Among 13 crystals that contain nitrogen, we seek one whose effective hole mass equals 0.9 mₑ within 0.1 mₑ, evaluating the candidates one after another with PBEsol in Quantum ESPRESSO.

For each candidate, the band gap has already been calculated, and these values are collected in the following table.

```
candidate   structure  band gap (eV)
Y3Sc2InN6          Pm           0.51
Sc2In2BN5         R3m           0.89
ScIn5N6            Cm           0.43
Al3Si6N11        P4bm           1.21
Ba2IN            R-3m           0.99
YSc2InN4         Pmm2           0.68
AlGa3In4N8        P-4           0.57
MgZn3Si4N8         P1           3.43
YAl5N6           P2/m           1.85
ScAlN2           P2/m           0.61
NaLiSi4N6          Cm           4.50
YSc2InN4        I-4m2           0.69
Y3ScGa2N6        C2/m           0.84
```

Earlier results for crystals that contain nitrogen show that those with a larger band gap mostly have a larger effective hole mass, and this guided the choice of candidates.

We begin with YSc2InN4 (Pmm2), which gives 0.4 mₑ. With the result too low, the search moves to YAl5N6, whose band gap of 1.85 eV is larger, and obtains 0.5 mₑ. This is too low, so a crystal with a larger band gap comes next: MgZn3Si4N8, whose band gap is 3.43 eV. It gives 1.1 mₑ. After three runs, no untried candidate remains with a band gap between 1.85 eV and 3.43 eV, which is the interval where the results and the guiding rule place the wanted crystal. Of the crystals computed, MgZn3Si4N8 came closest, with 1.1 mₑ.